At which share of Fe replaced by Cr does the lattice parameter b of FeB (Cmcm) come to 7.489 Å, within 0.007 Å? Calculations with PBEsol, carried out in VASP, are used to answer this. The settings for which runs can be made are limited to 0, 8.33, 12.5 and 25 %. Values between or beyond these cannot be calculated.

A first run is made at 25 %. It gives 7.540 Å. The first run, at the extreme setting, gave a value that was too high, which leaves only one direction open. The run at 8.33 % comes next and yields 7.456 Å.

Drawing a straight line through the last two points puts the target near 14.9 %. The next run is therefore made at 12.5 %, the nearest available setting, and gives 7.486 Å. This result is acceptable within the tolerance, which ends the search.

The runs described above are listed in the table below, in the order in which they were carried out.

\begin{tabular}{lr}
\hline
share replaced (\%) & b (Å) \\
\hline
25 & 7.540 \\
8.33 & 7.456 \\
12.5 & 7.486 \\
\hline
\end{tabular}